Calculations with LDA, performed in CP2K, are used to locate the strain along [0001] under uniaxial stress at which MgScGaO4 (R3m) has a minimum direct gap of 3.27 eV, within 0.01 eV. Calculations are available only at the following settings: 0, +1.5, +3 and +4.5 %.

The first run, at +4.5 %, gives 3.06 eV. The search began at the very edge of the available settings, and that first result fell short. The next step was therefore +1.5 %, and it produced 3.27 eV. The result falls within the tolerance, which concludes the search.